# Finding the biaxial strain in the (010) plane that gives TaNbO5 (Pm) a target band gap

This search looks for the biaxial strain in the (010) plane at which TaNbO5 (Pm) reaches a band gap of 1.86 eV, within 0.04 eV. I ran the calculations with PBE in Quantum ESPRESSO 7.5. Calculations can be carried out at -1, 0, +1 and +2 % and at no other setting.

The first run, at +1 %, gave 1.95 eV. The value is above the target. To find the direction, I tried +2 %, which gave 2.05 eV. From a straight line through the last two runs I expected the target near +0.1 %. The run at 0 %, the nearest setting, gave 1.76 eV. I found no setting that gives 1.86 eV within the tolerance. The settings 0 % and +1 % are adjacent, and their results lie on either side of the target without reaching it. Of the two, +1 % comes closest with 1.95 eV. Interpolating linearly, the target would be reached at about +0.5 %.